The aim is to find the share of Se replaced by S at which PbSe (rock salt) attains a lattice parameter a of 6.142 Å (tolerance 0.010 Å). Calculations with PBEsol in CP2K 2026.2 are used to answer this. Calculations are available only at the following settings: 0, 25, 50, 75 and 100 %.

The run at 75 % returns 6.049 Å. The first value lies below the target. To determine which way to proceed, a second calculation is made at 25 %, giving 6.148 Å. This lies within the tolerance, and the search ends here. An interpolation between the runs places the exact value of 6.142 Å at approximately 28.0 %.